**Screening crystals of three elements for a target elastic constant C44**

Which of 8 crystals of three elements has an elastic constant C44 of 145 GPa, to within 5 GPa? Each candidate is calculated in turn with RPBE in VASP.

For reference, the table below lists the mean nearest-neighbour distance of every candidate from previous calculations.

```
candidate,mean nearest-neighbour distance (Å)
Al3As2P (I-4m2),2.455
Sc2TeO2 (I4/mmm),2.369
Nb4C3N (Pm-3m),2.256
Zn2TeSe (P3m1),2.572
Ga3AlAs4 (P-43m),2.505
Ga3BAs4 (P-43m),2.306
NaLaO2 (I4_1/amd),2.466
Ti4C3N (Pm-3m),2.169
```

Earlier results for crystals of three elements show that those with a larger mean nearest-neighbour distance mostly have a lower elastic constant C44, which guides the choice of candidate.

The first candidate is Al3As2P, with an elastic constant C44 of 53 GPa. The value is below the target. The next candidate has a smaller mean nearest-neighbour distance: Ga3BAs4, at 2.306 Å, which gives 58 GPa. Too low, so Ti4C3N is chosen next for its smaller mean nearest-neighbour distance of 2.169 Å. Its result is 182 GPa. A linear estimate from the last two results points to a mean nearest-neighbour distance of roughly 2.210 Å. The closest remaining candidate is Nb4C3N, at 2.256 Å, which gives 146 GPa. This is the crystal that matches 145 GPa, so the search finishes here.